### Searching crystals that contain phosphorus for a target maximum zone-centre phonon frequency without LO shift

The goal is a crystal with a maximum zone-centre phonon frequency without LO shift of 423.45 cm⁻¹, within 10.00 cm⁻¹. The candidates are 13 crystals that contain phosphorus. We compute them one after another with PBE+D3(BJ) in CP2K.

Previous calculations provide the volume per atom for all candidates. The table below collects them.

```
candidate   structure  volume per atom (Å³)
In4AsP3          Amm2                26.518
Al2B2AsPN2      P-6m2                14.557
Ga4SbPN2        I-42m                17.377
GaInP2            R3m                23.005
In2TlP3          P3m1                26.470
GaIn2AsP2        Imm2                24.824
Ga4PN3          P-43m                13.646
Al2PN             R3m                14.893
Al2AsP          P-4m2                21.541
GaAlP2           P3m1                20.327
AlInAsP           R3m                24.230
In2PN           P-4m2                20.501
In2AsP          P-4m2                27.232
```

The choice of candidates follows a trend in earlier results for crystals that contain phosphorus. There, a larger volume per atom mostly comes with a lower maximum zone-centre phonon frequency without LO shift.

In4AsP3 is calculated first. The result is 318.11 cm⁻¹. This falls short of the target. The next candidate has a smaller volume per atom. We choose GaInP2, with 23.005 Å³, which yields 354.25 cm⁻¹. A linear estimate from the last two results suggests a volume per atom near 16.278 Å³. The closest remaining candidate is Ga4SbPN2, with 17.377 Å³. Its result is 451.29 cm⁻¹. The last two results define a straight line. It meets the target at a volume per atom of roughly 18.992 Å³. We take GaAlP2 (20.327 Å³), the nearest candidate left, and obtain 445.61 cm⁻¹. Since the value is above the target, we try In2PN, with a larger volume per atom of 20.501 Å³. This gives 431.44 cm⁻¹. With 431.44 cm⁻¹, In2PN lies within the tolerance. The search ends after five runs.